Finding the strain along a shortest lattice vector under uniaxial stress that gives MoTeS (single layer) a chosen minimum direct gap

For MoTeS (single layer), which strain along a shortest lattice vector under uniaxial stress gives a minimum direct gap of 1.36 eV, to within 0.01 eV? Calculations with PBE, run in GPAW, will tell us. The runs are restricted to -2, -1, 0, +1 and +2 %, and no other settings can be used.

At +2 %, the first calculation gives 1.33 eV. At the extreme setting the value is too low. With no setting further out to try, the search has to continue on the opposite side, and 0 % is the next candidate. Its result is 1.40 eV. A linear estimate from the last two runs puts the target at about +1.1 %. The nearest setting we can use is +1 %, giving 1.36 eV. This result is close enough to the target, so no further runs are needed.

The runs discussed so far are summarised below, in the order in which they were performed.

| strain (%) | minimum direct gap (eV) |
|---|---|
| 2 | 1.33 |
| 0 | 1.40 |
| 1 | 1.36 |